Matching a desired effective hole mass within a set of crystals that contain boron

The question here is which of 12 crystals that contain boron has an effective hole mass of 2.2 mₑ, to within 0.1 mₑ. I calculated the effective hole mass of the candidates one after another with mBJ, using VASP. I took the crystal structures from earlier relaxations performed with PBE.

Table 1 lists the band gap of each candidate, taken from earlier calculations.

```
candidate    structure  band gap (eV)
Cs4Ga3BSe12         P1            2.4
B2TeS2          I4_1md            2.4
AlBPN             P3m1            2.3
Cs4GaB3Se12         P1            2.4
RbZn2BO3F2         R32            6.4
B6AsP2N3          P31m            1.2
RbCd2BO3F2         R32            5.3
Cs2GaBSe6         P2_1            2.5
B6As2PN3          P31m            0.7
BN            wurtzite            6.7
AlBP2               Pm            1.4
AlBAsN            P3m1            1.1
```

Within crystals that contain boron, earlier calculations show that the effective hole mass mostly rises together with the band gap, such that a larger band gap means a larger effective hole mass. The search followed this trend. The first candidate was B2TeS2, for which I obtained an effective hole mass of 1.0 mₑ. That is too low. Moving to a larger band gap, I calculated RbCd2BO3F2, whose band gap is 5.3 eV, and found 2.9 mₑ. This is too high, so I turned to a crystal with a smaller band gap: Cs2GaBSe6, whose band gap is 2.5 eV. It gave 2.2 mₑ. This matches the target of 2.2 mₑ within the tolerance, so the search ended here after three runs.